This search looks among 12 crystals that contain calcium for a band gap of 0.60 eV within 0.10 eV. Candidates are taken one by one, and each is calculated with WC in Quantum ESPRESSO. Before these calculations, all structures were relaxed with a different method, PBEsol. The following table lists the candidates together with their known mean atomic mass.

| candidate | structure | mean atomic mass (u) |
|---|---|---|
| CaPdF6 | R-3 | 33 |
| Ca2MgCdI2N2 | Cmm2 | 62 |
| SrCaRu2O6 | I-42m | 43 |
| Ca2N | R-3m | 31 |
| BaCaMn2Bi4 | P4mm | 140 |
| CaLiAlF6 | P-31c | 21 |
| CaMg2Sb2 | P-3m1 | 66 |
| Ca2ZrTiO6 | P4/mmm | 32 |
| Ca2MgZnI2N2 | Cmm2 | 56 |
| CaFe4Sb12 | Im-3 | 101 |
| Ca2MgHgI2N2 | Cmm2 | 73 |
| SrCaTi2O6 | I-42m | 32 |

The choice is guided by earlier results for crystals that contain calcium, in which a higher mean atomic mass mostly goes with a smaller band gap.

The first candidate is SrCaTi2O6, and its band gap comes out as 2.23 eV.

The value is too high. Ca2MgZnI2N2, whose mean atomic mass is higher at 56 u, comes next and gives 0.65 eV.

With this result inside the tolerance, the search stops here, after two runs.